The biaxial strain in the (010) plane is sought at which the density of TiGeO4 (Cmmm) comes to 4.88 g/cm³ (tolerance 0.01 g/cm³). Method: PBE in CP2K. The calculations can be run at -0.5, 0, +0.5 and +1 % and at no other setting.

Start at 0 %, which gives 4.93 g/cm³.

The value is too high. Since stretching a crystal usually lowers its density, the next setting is +0.5 %, which gives 4.88 g/cm³.

The target of 4.88 g/cm³ is met within the tolerance, and the search stops here.